The question was at which biaxial strain in the (001) plane the in-plane stress of Ni6Ir2Si7Ge (Pm) comes to 1.01 GPa, within 0.20 GPa. We answered it with SevenNet-l3i5 calculations in SevenNet. The calculations are limited to -1, -0.5, +0.5 and +1 %.

We started at +1 % and obtained 1.89 GPa. So far the result is too high. It is known that more stretching needs more tensile stress. The search therefore moves to -0.5 %. There the value is -0.96 GPa. The last two runs define a straight line that meets the target at roughly +0.54 %. The nearest setting we could use was +0.5 %, and it gave 0.97 GPa. This lies within the tolerance of the target value. No further runs are needed.